We vary the biaxial strain in the (0001) plane for GaAlN2 (R-3m). The goal is a minimum direct gap of 3.08 eV, within 0.03 eV. The calculations use LDA in GPAW. The calculations can be done only at -2, -1, 0, +1 and +2 %.

The first setting tried is +1 %. It yields 2.62 eV. Too low so far. A single run cannot show the direction. We therefore try 0 %, which gives 2.82 eV. A straight line through the last two runs reaches the target at about −1.3 %. The nearest available setting is −1 %. It gives 2.96 eV. The last two runs give a linear estimate of about −1.9 %. The nearest available setting is −2 %. There we get 3.06 eV. The tolerance is met. The search took four runs in total.